### Finding the biaxial strain in the (0001) plane at which HfS2 (CdI2 type) reaches a target maximum zone-centre phonon frequency without LO shift

We want a maximum zone-centre phonon frequency without LO shift of 340.4 cm⁻¹ for HfS2 (CdI2 type), within 0.6 cm⁻¹. The setting to change is the biaxial strain in the (0001) plane. All runs are LDA calculations in VASP 6.6.1. The choice is limited to -1, -0.5, 0, +0.5 and +1 %. A run at a setting in between is not possible.

At +0.5 %, the first run gives 331.6 cm⁻¹. The result is too low, and one run cannot tell us which way to move. At -0.5 % we get 337.4 cm⁻¹.

By a straight line through the last two runs, the target lies near -1.02 %. The nearest setting is -1 %. It yields 340.3 cm⁻¹. The result lies within the tolerance of the target value. We stop.